### Finding the pressure at which CuAgCl2 (P3m1) has the desired minimum direct gap

At what pressure does the minimum direct gap of CuAgCl2 (P3m1) reach 0.29 eV, within 0.01 eV? This is determined by calculations with PBEsol in FLEUR. The crystal structures had been relaxed beforehand with a different method, PBE. The runs are restricted to the settings 0, 2, 4 and 6 GPa. Intermediate values cannot be computed.

Starting at 0 GPa, the result is 0.24 eV. The first value, obtained at the extreme setting, falls short of the target. Only one side is left open, and the next run, with 2 GPa, gives 0.28 eV. The result lies within the tolerance of the target value, so the search is complete after two runs.